At which share of Pd replaced by Rh does the lattice parameter a of Pd (fcc) come to 3.860 Å? The tolerance is 0.005 Å. Runs are done with PBE in SIESTA 5.4.2. Calculations can be done for 0, 25, 50, 75 and 100 % and for no other settings.

At 25 %, the first calculation gives 3.904 Å. This is too high. One run does not show which way to go, so a second run is made at 75 %. It gives 3.858 Å.

This lies within the tolerance. The search ends. Interpolation between the runs puts exactly 3.860 Å at about 72.8 %.